The target is an ionisation energy of 4.344 eV, with a tolerance of 0.050 eV. There are 11 films that contain germanium to choose from. Each ionisation energy comes from a PBE calculation in SIESTA. The input structures had been relaxed with PBEsol.

Each candidate has a known band gap from previous calculations. The table shows these values.

| candidate | crystal structure | film | band gap (eV) |
|---|---|---|---|
| GeSn(0001) | R-3m | 7.1 Å, H-capped | 0.280 |
| HfGeTe4(110) | Cmc2_1 | 3.8 Å | 1.181 |
| MgTi2GeO6(0001) | – | 9 Å, Ge at the surface | 2.480 |
| TiGeO4(001) | P-42_1m | 17.6 Å | 1.434 |
| GeSb2Te2Se2(0001) | R-3m | 13.0 Å | 0.492 |
| SiGeSn(100) | C2/m | 18.7 Å, H-capped | 0.238 |
| Si2GeSnC2(11-20) | P3m1 | 5.2 Å | 0.000 |
| ZnGeN2(100) | Pna2_1 | 8.2 Å | 1.273 |
| Ag2GeO3(100) | Pmmn | 6.1 Å | 0.215 |
| GeSn2C(11-20) | R3m | 5.8 Å | 0.199 |
| Si2Ge3Sn(100) | I-4m2 | 8.1 Å, H-capped | 0.962 |

Candidates are chosen with one trend in mind. In earlier results for films that contain germanium, those with a larger band gap mostly show a higher ionisation energy.

1. The search starts with TiGeO4(001). The result is 5.373 eV.
2. The value exceeds the target. The search moves to a smaller band gap. SiGeSn(100) has 0.238 eV and gives 4.189 eV.
3. The last two results, joined by a straight line, suggest a band gap of about 0.395 eV. GeSb2Te2Se2(0001) is nearest among those left, at 0.492 eV. It gives 4.086 eV.
4. This goes against the rule of thumb. GeSb2Te2Se2(0001) moved the result away from the target. Factors other than the band gap play a part. To raise the value, a crystal with a larger band gap is needed. Si2Ge3Sn(100), with 0.962 eV, gives 4.339 eV.

The target is met by Si2Ge3Sn(100), with 4.339 eV, after four runs.